Which of 12 crystals of space group I4/mmm has a maximum zone-centre phonon frequency without LO shift of 1631 cm⁻¹, within 20 cm⁻¹? This is found by calculations with PET-MAD-S 1.6 in UPET, one candidate at a time.

For each candidate, mean nearest-neighbour distance has already been calculated. The results are given in the table.

```
candidate  mean nearest-neighbour distance (Å)
AgBi2                                     3.15
Nb2V3C5                                   2.10
Hf4RuN5                                   2.19
Bi2TeO2                                   2.56
Ta2V3CN4                                  2.06
Zr3Sn                                     3.06
Li3In                                     2.95
MgN2                                      1.51
ZrNb3N4                                   2.23
TaV6                                      2.62
K2MgI4                                    3.07
Pt4Ru                                     2.72
```

Among crystals of space group I4/mmm, a larger mean nearest-neighbour distance has mostly been found together with a lower maximum zone-centre phonon frequency without LO shift. The choice of candidates is guided by this.

First, Hf4RuN5 is calculated. The result is 635 cm⁻¹. Too low a value is found. Next comes MgN2, whose mean nearest-neighbour distance is smaller, at 1.51 Å. The result is 1635 cm⁻¹. The target of 1631 cm⁻¹ is met by this crystal. The search stops here.